# Search over pressure for the target maximum zone-centre phonon frequency without LO shift of Si3N4 (P6_3/m)

At which pressure does the maximum zone-centre phonon frequency without LO shift of Si3N4 (P6_3/m) reach 1062.8 cm⁻¹, within 4.0 cm⁻¹? We answer this with PBEsol calculations in VASP. Only the settings 0, 5, 10 and 20 GPa are available for runs.

The first run, at 0 GPa, gives 1040.5 cm⁻¹. The first run uses a setting at the end of the available range and gives a value that is too low. Only settings on one side remain, so the next run uses 10 GPa, which gives 1086.8 cm⁻¹.

From a linear estimate on the last two points, the target lies at about 4.8 GPa. The run at the nearest setting, 5 GPa, gives 1064.4 cm⁻¹. That is within the tolerance, which ends the search after three runs.